# Finding the biaxial strain in the (100) plane that gives Si2GeN4 (Pm) the wanted strain normal to the plane

Here we search for the biaxial strain in the (100) plane that gives Si2GeN4 (Pm) a strain normal to the plane of 0.9 %, within 0.1 %. Each run is a calculation with GFN1-xTB in tblite. We can only run the calculations at the following settings: -1, -0.5, +0.5 and +1 %. Values in between are not available.

The calculation at -0.5 % comes first and gives 0.4 %.
So far the value is too low. Here some physics helps: a crystal that is stretched in a plane usually gets thinner across it. Following that, we try -1 % and get 0.9 %.
This result is within the tolerance, and we are done after two runs.